The task is to find the biaxial strain in the (0001) plane at which the density of GeTe (R3m) reaches 6.28 g/cm³, within 0.01 g/cm³. This is answered by calculations with PBEsol in GPAW 26.7.0. Only the settings -1.5, -0.75, 0, +0.75 and +1.5 % are available for the runs.

Starting at -1.5 %, the calculation gives 6.49 g/cm³.

With the value too high, the choice of the next setting follows from physics: stretching a crystal usually lowers its density. The run at -0.75 % gives 6.44 g/cm³.

A straight line through the last two runs reaches the target at about +1.65 %. The nearest available setting is +1.5 %, which gives 6.28 g/cm³.

This result is acceptable within the tolerance, which ends the search.

A complete list of the runs, given in the order in which they were performed, is provided in the table below.

```
strain (%),density (g/cm³)
-1.5,6.49
-0.75,6.44
1.5,6.28
```